A search among crystals of space group I4/m for a wanted longitudinal speed of sound

The task is to find, among 14 crystals of space group I4/m, one whose longitudinal speed of sound equals 6.130 km/s within 0.200 km/s. Calculations with PET-OMat-S in UPET are done one candidate at a time. We begin with known results. Earlier calculations provide the volume per atom of each candidate, as listed below.

```
candidate  volume per atom (Å³)
Sc4InN5                  11.828
Ba2CuWSe6                26.598
HfTi4N5                  10.097
Ag4TeS5                  19.743
CrPt4                    15.047
Hf5CN4                   11.850
AlNi4                    11.164
Cu4Pd                    12.584
Zr4HfN5                  12.041
Zr5CN4                   12.325
Fe4W                     11.569
Hf5P4C                   16.946
Ag4TeSe5                 22.419
Nb5S4                    17.529
```

The choice is guided by a trend. For crystals of space group I4/m, those with a larger volume per atom mostly show a lower longitudinal speed of sound.

1. The search starts with Ag4TeS5, which gives 3.645 km/s.
2. Too low. We move to a smaller volume per atom and select Cu4Pd, with 12.584 Å³. There the value is 4.717 km/s.
3. The value is too low. A smaller volume per atom is called for, so HfTi4N5 comes next (10.097 Å³). The result is 7.962 km/s.
4. On a linear estimate, the target corresponds to a volume per atom of about 11.501 Å³. The nearest remaining candidate is Fe4W, with a volume per atom of 11.569 Å³. It yields 4.592 km/s.
5. A linear estimate from the last two results points to a volume per atom near 10.897 Å³. The closest candidate left is AlNi4, with 11.164 Å³. Its value is 6.132 km/s.

This is the crystal we were looking for.